The goal is an elastic constant C12 of 148.6 GPa, within 6.0 GPa. We test 8 crystals of the Cu3Au type one by one, using AM05 in SIESTA.

For each candidate, the formation energy is known from earlier calculations. The values are as follows.

| candidate | formation energy (eV/atom) |
|---|---|
| NaSn3 | −0.1232 |
| Cu3Ag | 0.0946 |
| NaCd3 | −0.0150 |
| AuPt3 | 0.0686 |
| NaIn3 | −0.0917 |
| NaPb3 | −0.1271 |
| Ni3Au | 0.1440 |
| Co3Au | 0.2329 |

Among crystals of the Cu3Au type, those with a higher formation energy mostly have a higher elastic constant C12, according to earlier results. The search uses this trend.

We start with NaCd3. It gives 33.4 GPa.

Since the value is too low, we try Co3Au. Its formation energy of 0.2329 eV/atom is higher. The result is 163.5 GPa.

Too high, so a crystal with a lower formation energy is tried: Cu3Ag, at 0.0946 eV/atom, which gives 145.9 GPa.

This crystal is the one sought, and the search stops.